For PbTiO3 (Amm2), the biaxial strain in the (001) plane giving a minimum direct gap of 4.39 eV, with a tolerance of 0.01 eV, was searched for. The calculations were carried out at the PBE0 level using VASP. The calculations were based on structures relaxed in advance with PBE. No runs can be carried out except at -2, -1, 0, +1 and +2 %.

The starting point was 0 %, for which 4.42 eV was found.

With the value above the target and only one run available, a second point was required. At +2 %, 4.36 eV was obtained.

Drawing a straight line through the last two points yields about +1.0 % for the target. The next run was therefore performed at +1 %, giving 4.39 eV.

The target of 4.39 eV is thus met within the tolerance, and the search is ended after three runs.